**Finding the right biaxial strain in the (110) plane for a chosen density in In4SbAs2P (P-42m)**

At which biaxial strain in the (110) plane does the density of In4SbAs2P (P-42m) reach 5.586 g/cm³, within 0.010 g/cm³? Calculations with PBEsol in VASP 6.6.1 can answer this. Runs were possible at a fixed set of settings only. These were -3, -2, -1 and 0 %.

The first run is at 0 %. It gives 5.445 g/cm³. It is known that stretching a crystal usually lowers its density. With the value too low, the search turns to -1 %. The result there is 5.514 g/cm³.

Fitting a straight line to the last two runs gives about -2.0 %. So the next run is at -2 %. It gives 5.580 g/cm³. The target is reached, and the search ends after three runs.